Finding a target effective electron mass among crystals of space group Pnc2 that contain oxygen

We looked for a crystal among 9 crystals of space group Pnc2 that contain oxygen whose effective electron mass is 0.28 mₑ, within 0.04 mₑ, calculating one candidate at a time using PBEsol in VASP. The table lists the minimum direct gap of the candidates, as obtained in earlier calculations.

| candidate | minimum direct gap (eV) |
|---|---|
| ZrHfO4 | 4.436 |
| TiGeO4 | 2.728 |
| GeSnO4 | 1.384 |
| ZrTiO4 | 3.137 |
| HfSnO4 | 2.995 |
| LuTaO4 | 3.697 |
| Y2TaNbO8 | 3.082 |
| ScTaO4 | 3.571 |
| SnSiO4 | 2.460 |

The choice is guided by earlier results for crystals of space group Pnc2 that contain oxygen. In these, crystals with a larger minimum direct gap mostly also have a larger effective electron mass.

Starting with Y2TaNbO8, the calculated effective electron mass is 1.10 mₑ. Too high, so we looked for a smaller minimum direct gap. The choice is SnSiO4, whose minimum direct gap is 2.460 eV, and the result is 0.27 mₑ. This crystal meets the target of 0.28 mₑ and is the one we wanted. The search took two runs.